One at a time, 10 crystals of space group R3m that contain phosphorus are calculated with PBEsol in CP2K until one gives an effective hole mass of 1.13 mₑ within 0.07 mₑ.

Earlier calculations give the band gap of each candidate, as listed below.

```
candidate,band gap (eV)
Al8As5P3,1.22
Ga4InP5,0.94
GaBAsP,0.59
K4CdAsP,0.71
Al2Ga3As2P3,1.09
BaSnPCl,1.15
Cs4CdAsP,0.60
Al4InP5,1.06
KPO3,3.01
Al8Sb4As3P,0.36
```

The choice of candidates relies on a trend from earlier results for crystals of space group R3m that contain phosphorus: a larger band gap mostly goes with a larger effective hole mass. Starting with K4CdAsP yields 1.91 mₑ. A smaller band gap is needed, and Al8Sb4As3P (0.36 eV) is calculated next, returning 0.20 mₑ. Next comes GaBAsP, whose band gap of 0.59 eV is closest to the linear estimate of 0.55 eV. Its result is 0.21 mₑ. A larger band gap is needed, and Cs4CdAsP (0.60 eV) is calculated next, returning 1.17 mₑ. Matching the target of 1.13 mₑ, this crystal is the one sought, found after four runs.